**A screen of crystals of space group Cc for a chosen band gap**

We screened 9 crystals of space group Cc for a band gap of 1.025 eV, within 0.100 eV, by calculating one candidate at a time with r2SCAN in GPAW.

For all candidates, the mean atomic mass was available beforehand and is listed below.

```
candidate     mean atomic mass (u)
Ga2Se3                       75.27
InCuSeS                      72.35
Mg2HfGeO6                    39.57
AlIn3As4                     83.89
AlAgTeS                      73.63
Pd3PtSi3Ge                   83.90
TiGeN2O                      32.90
Li2HgSiTeSe3                 75.88
SiGeSnO6                     35.05
```

The selection relied on a trend observed earlier for crystals of space group Cc: where the mean atomic mass was higher, the band gap was mostly smaller. For AlAgTeS, calculated first, the band gap came out as 1.928 eV. Since the value exceeded the target, the next candidate was chosen with a higher mean atomic mass. The calculation for Pd3PtSi3Ge (83.90 u) yielded 0.000 eV. Drawing a straight line through the last two results gave an estimated mean atomic mass of about 78.44 u. The closest remaining candidate was Li2HgSiTeSe3, with 75.88 u, which gave 1.348 eV. To lower the result, we selected AlIn3As4, whose mean atomic mass of 83.89 u was higher, and obtained 0.610 eV. The search terminated after four runs without identifying the wanted crystal. Its mean atomic mass was constrained by the results and the guiding rule to lie between 75.88 u and 83.89 u, yet the untried candidates all lay outside this range. The result closest to it was 1.348 eV, obtained for Li2HgSiTeSe3.